**A target minimum direct gap among crystals that contain gallium**

Among 12 crystals that contain gallium, I looked for one with a minimum direct gap of 2.84 eV, within 0.10 eV. I calculated the minimum direct gap with PBE in ABINIT, one candidate at a time. The structures used here had already been relaxed with PBEsol. Each candidate is listed below with its mean atomic mass, known in advance.

```
candidate          mean atomic mass (u)
Al7GaN8 (Cm)                       23.2
Ti2GaTlS6 (Pmm2)                   56.2
Y2GaInN4 (R3m)                     52.3
Y2ScGaN4 (R3m)                     43.6
Sc2AlGaO6 (P-6m2)                  28.3
ScGa2InO6 (P-3m1)                  39.5
Al7GaN8 (Pmm2)                     23.2
Ga3InAsP3 (P3m1)                   61.5
AlGaO3 (R3c)                       28.9
AlGaSbAs (P3m1)                    73.3
GaIn2P3 (P3m1)                     65.4
Sc3Al2GaN6 (Cm)                    28.5
```

For crystals that contain gallium, the earlier data suggest a pattern: the mean atomic mass and the minimum direct gap mostly move in opposite directions. So when I needed a smaller minimum direct gap, I looked at candidates with a higher mean atomic mass.

I started with Al7GaN8 (Pmm2), whose minimum direct gap came out as 3.28 eV. Too high. I picked Sc3Al2GaN6 next, with a higher mean atomic mass of 28.5 u, and obtained 2.87 eV. This crystal is the one I was looking for, so the search ends here.